# Screening crystals with the rock-salt structure by Debye temperature

Which of 12 crystals with the rock-salt structure has a Debye temperature of 200.9 K, within 8.0 K? Candidates are calculated one at a time with CHGNet 0.3.0 using the chgnet package. The following values of the mean nearest-neighbour distance were calculated earlier. There is one per candidate.

| candidate | mean nearest-neighbour distance (Å) |
|---|---|
| PbTe | 3.287 |
| YP | 2.838 |
| GeC | 2.176 |
| YBi | 3.174 |
| LaP | 3.005 |
| LaN | 2.648 |
| YAs | 2.914 |
| SiGe | 2.596 |
| GeTe | 3.006 |
| MgSe | 2.749 |
| YSb | 3.108 |
| LaBi | 3.314 |

For crystals with the rock-salt structure, earlier data link mean nearest-neighbour distance and Debye temperature in opposite directions. A larger mean nearest-neighbour distance mostly comes with a lower Debye temperature. The search follows this link. For PbTe, the first candidate, the Debye temperature is 78.1 K. The last result is too low. A smaller mean nearest-neighbour distance should help, so GeTe (3.006 Å) is calculated. It gives 99.8 K. The value is too low. The next crystal, MgSe, has a smaller mean nearest-neighbour distance of 2.749 Å. The result is 201.2 K. This crystal is the one that was searched for.